At which strain along [11-20] under uniaxial stress does the volume per atom of MgSnSeC (R3m) reach 21.46 Å³, within 0.01 Å³? We answer this with PBEsol calculations in VASP 6.6.1. The settings available for the runs are -2.4, -1.6, -0.8 and 0 %, and no others.

We start at 0 % and get 21.60 Å³. The current value is too high. From physics, stretching a crystal usually gives it more volume. That points us to -1.6 %, and the run gives 21.46 Å³. This is within the tolerance, so the search ends here.